Biaxial strain in the (001) plane needed for the target minimum direct gap of Na2Li3F5 (I4/mmm)

Using LDA (VWN) in FLEUR MaX-R8.1, we search for the biaxial strain in the (001) plane at which the minimum direct gap of Na2Li3F5 (I4/mmm) equals 6.369 eV within 0.040 eV. All calculations use structures relaxed with PBEsol. The available settings are limited to -3, -1.5, 0, +1.5 and +3 %.

Run 1 at −1.5 % gives 6.893 eV. The value is too high. With one run the direction is unknown, so we try 0 %, which gives 6.713 eV. A straight line through the last two results meets the target at about +2.9 %, so we run at the nearest available setting, +3 %, and get 6.365 eV. This is close enough to the target, and the search ends after three runs.